The task: find, among 13 crystals that contain silicon, a crystal whose minimum direct gap comes within 0.200 eV of 5.226 eV. The unnamed code computes one candidate after the other with r2SCAN. The following table collects the mean nearest-neighbour distance of each candidate, as known from earlier calculations.

| candidate | structure | mean nearest-neighbour distance (Å) |
|---|---|---|
| Si3N4 | P6_3/m | 1.7316 |
| ZnCuAgSiS4 | I-4 | 2.2402 |
| K6Si2O7 | P2_1/c | 2.0569 |
| Sr2HfSiO6 | Fm-3m | 2.0181 |
| SiGe7 | Pmn2_1 | 2.4270 |
| TiFe2Si | Heusler | 2.4442 |
| Si2Sn | I4_1/amd | 2.4671 |
| TiSiO4 | Cmmm | 1.8211 |
| Y2Si2Se7 | C2/m | 2.3647 |
| ZrTiSi2O8 | Immm | 1.8348 |
| In2CdSiO6 | R-3 | 1.9118 |
| SiGeO4 | C2/m | 1.7949 |
| Zn4SiSnO8 | I-4 | 1.8333 |

In earlier results for crystals that contain silicon, candidates whose mean nearest-neighbour distance is larger mostly have a minimum direct gap that is smaller. This guides which one the search tries. The search starts with TiSiO4. Its minimum direct gap is 1.494 eV. Since the value lies below the target, we choose Si3N4 for its smaller mean nearest-neighbour distance, 1.7316 Å. Its result is 5.204 eV. This crystal fits the target, and the search finishes after two runs.